For Sn5Se4S (R-3m), the aim is a mean nearest-neighbour distance of 2.9394 Å, within 0.0006 Å, by adjusting the biaxial strain in the (0001) plane. Each run is calculated with PET-OMAD-S in UPET. No settings other than -1, -0.5, 0, +0.5 and +1 % were accessible to the calculations.

The initial run at +0.5 % yields 2.9476 Å. The result is too high, and because stretching a crystal usually moves its atoms apart, the search moves to -0.5 %, where the value is 2.9413 Å. A linear estimate from the last two runs puts the target near -0.80 %. The closest setting available is -1 %, which gives 2.9381 Å. Neither -1 % nor -0.5 %, adjacent among the available settings, gives a result within the tolerance, although the target of 2.9394 Å lies between them. The better of the two is -1 %, with 2.9381 Å. A straight line through both results meets the target at roughly -0.80 %.